To find the biaxial strain in the (010) plane at which Al2InP3 (Pmm2) has a density of 3.284 g/cm³, within 0.007 g/cm³, a series of GFN1-xTB calculations was run in tblite 0.8.0. Runs can be performed at -3.6, -2.4, -1.2 and 0 %, and at no settings in between.

A first calculation at 0 % returns 3.147 g/cm³. At this point the result is too low. It is known that stretching a crystal usually lowers its density. This points the search toward -2.4 %, where the value is 3.239 g/cm³. A straight line through the last two runs reaches the target at about -3.6 %. The nearest available setting is -3.6 %, which gives 3.284 g/cm³. This meets the target of 3.284 g/cm³ within the tolerance, so the search stops after three runs.

The table below lists all runs described above, in the order in which they were made.

```
strain (%)	density (g/cm³)
0	3.147
-2.4	3.239
-3.6	3.284
```